The target is a minimum direct gap of 3.23 eV, within 0.07 eV, among 8 crystals that contain magnesium. Calculations with rSCAN in Quantum ESPRESSO were done for one candidate at a time. Prior to the calculations reported here, each structure was relaxed with PBE. Below is a table of the candidates with their mean atomic mass, which is already known.

```json
[
  {"candidate": "BaMgTi2O6 (Pmm2)", "mean atomic mass (u)": 35},
  {"candidate": "MgO (rock salt)", "mean atomic mass (u)": 20},
  {"candidate": "MgZn5O6 (P-3m1)", "mean atomic mass (u)": 37},
  {"candidate": "MgZnO2 (R-3m)", "mean atomic mass (u)": 30},
  {"candidate": "MgZn2O3 (Imm2)", "mean atomic mass (u)": 34},
  {"candidate": "MgZnO2 (P4/mmm)", "mean atomic mass (u)": 30},
  {"candidate": "MgZnO2 (P3m1)", "mean atomic mass (u)": 30},
  {"candidate": "MgZn3O4 (P3m1)", "mean atomic mass (u)": 36}
]
```

Previous results indicate that, for crystals that contain magnesium, those with a higher mean atomic mass tend to have a smaller minimum direct gap. I used this to select the candidates.

The first candidate is MgZn5O6, and its minimum direct gap comes out as 1.76 eV. Since the result is too low, I moved to MgZnO2 (P4/mmm), whose mean atomic mass is lower at 30 u, and this gives 3.26 eV. This is within the tolerance, so this crystal is the one that was being looked for.